## Finding the strain along [11-20] under uniaxial stress at which Ti (hcp) reaches a set Fermi velocity

This search looks for the strain along [11-20] under uniaxial stress at which the Fermi velocity of Ti (hcp) equals 2.647 ×10⁵ m/s within 0.006 ×10⁵ m/s. Each run is a PBEsol calculation in GPAW 26.7.0. The available settings are 0, +1.5, +3 and +4.5 %. I cannot run the calculation at any other value.

The run at 0 % comes first and gives 2.769 ×10⁵ m/s. Because the first run, at the end of the range, gave a value that was too high, I could only move in one direction. I chose +1.5 % and obtained 2.747 ×10⁵ m/s. That moved toward the target without reaching it. I continue in the same direction to +3 % and get 2.700 ×10⁵ m/s. A linear estimate from the last two runs puts the target near +4.7 %, so I run at +4.5 %, the closest setting available. It gives 2.647 ×10⁵ m/s. This result is close enough to the target of 2.647 ×10⁵ m/s, and I end the search after four runs.

For reference, here are all the runs from this workflow in the order in which they were carried out.

```
strain (%)	mean Fermi velocity (×10⁵ m/s)
0	2.769
1.5	2.747
3	2.700
4.5	2.647
```